For ZnCO3 (R-3c), we search for the strain along [0001] under uniaxial stress at which the density equals 4.495 g/cm³ within 0.004 g/cm³. All runs use AM05 in SIESTA. Only -3.6, -2.4, -1.2 and 0 % are available as settings for the runs.

A first run at 0 % returns 4.437 g/cm³.

We know that stretching a crystal usually lowers its density. With the current value too low, this points to −1.2 %, which yields 4.466 g/cm³.

A straight line through the last two runs reaches the target at about −2.4 %. The nearest available setting, −2.4 %, gives 4.495 g/cm³.

With this run the target 4.495 g/cm³ is met within the tolerance. The search is complete after three runs.